Matching a wanted density within crystals that contain tin

Goal: find, among 9 crystals that contain tin, one with a density of 10.07 g/cm³ (±0.20 g/cm³). Each candidate is calculated in turn with r2SCAN in GPAW 26.7.0. The table gives the mean atomic mass, known beforehand for all candidates.

```
candidate,mean atomic mass (u)
Ca2SnPbO6 (P4/mmm),50.2
Si2GeSn (R3m),61.9
Ni6Sn2BiSb (Pmm2),92.0
SnPbTeS (P4/mmm),121.4
LuPtSn (P-62m),162.9
Pd3Pt2Ge2Sn3 (P3m1),121.1
ZrHfSnO6 (P3m1),53.8
Si2Ge3SnC6 (Cm),38.7
V10Si3Sn3 (P-62m),59.4
```

The choice uses a trend from earlier results for crystals that contain tin: where the mean atomic mass is higher, the density is mostly higher too. First candidate Si2Ge3SnC6, result 5.33 g/cm³. As the value fell short of the target, Pd3Pt2Ge2Sn3, whose mean atomic mass is higher at 121.1 u, was calculated next and gave 10.00 g/cm³. So this one matches 10.07 g/cm³, and the search ends here.